The aim is to find the share of Bi replaced by Sb at which ZrCoBi (half-Heusler) has a volume per atom of 19.22 Å³, within 0.06 Å³. Each run is a PET-OMat-S calculation in UPET. Calculations are limited to 0, 25, 50, 75 and 100 %.

Starting at 100 % gives 18.87 Å³. Because the first run sat at the edge of the range and its value was too low, the search can only move in one direction. 50 % is next and yields 19.51 Å³.

A linear estimate from the last two runs puts the target near 73 %. The next run is at 75 %, the closest setting available, and gives 19.18 Å³. That meets the target of 19.22 Å³. Search complete.